Searching crystals of four elements for a target maximum instantaneous d-shell moment

Which of 14 crystals of four elements has a maximum instantaneous d-shell moment of 4.7 μB, within 0.1 μB? The maximum instantaneous d-shell moment is calculated with PBEsol+DMFT in w2dynamics 1.1.5 on the bands of Quantum ESPRESSO 7.5, one candidate at a time. Structures come from a prior relaxation with r2SCAN. DMFT describes the paramagnet at 600 K.

From earlier calculations, the candidates have the following maximum lasting d-shell moments:

<table>
<tr><th>candidate</th><th>structure</th><th>max. lasting moment of a d shell (μB)</th></tr>
<tr><td>PdPt3Te3Se5</td><td>R3</td><td>0.0</td></tr>
<tr><td>ZrTaNbRu3</td><td>P4mm</td><td>0.2</td></tr>
<tr><td>LaYTi2O6</td><td>P4/mmm</td><td>0.2</td></tr>
<tr><td>Al2Ni2Cu3Ag3</td><td>Pm</td><td>0.4</td></tr>
<tr><td>Ti4AlSiN2</td><td>P-6m2</td><td>0.1</td></tr>
<tr><td>ZrMo3CN3</td><td>P3m1</td><td>0.1</td></tr>
<tr><td>Nb2Mo2CN3</td><td>P3m1</td><td>0.1</td></tr>
<tr><td>NiPd2RuSi4</td><td>Pm</td><td>0.1</td></tr>
<tr><td>Sc2Ga4FeGe2</td><td>I4/mmm</td><td>0.2</td></tr>
<tr><td>Ba2TaFeO6</td><td>P4/mmm</td><td>4.6</td></tr>
<tr><td>TiWSi2C4</td><td>P3m1</td><td>0.1</td></tr>
<tr><td>MnCd2Re5Ge4</td><td>Cmmm</td><td>3.1</td></tr>
<tr><td>LiZrAlPd</td><td>F-43m</td><td>0.0</td></tr>
<tr><td>NiCuPd2Sn4</td><td>C2/m</td><td>0.1</td></tr>
</table>

In earlier results for crystals of four elements, those with a larger maximum lasting d-shell moment mostly have a larger maximum instantaneous d-shell moment. The choice of candidate follows this trend.

1. The search starts with MnCd2Re5Ge4, which gives 3.3 μB.
2. A larger maximum lasting d-shell moment should raise the result, so Ba2TaFeO6 (4.6 μB) follows and gives 4.7 μB.

With this result, the crystal sought is found after two runs.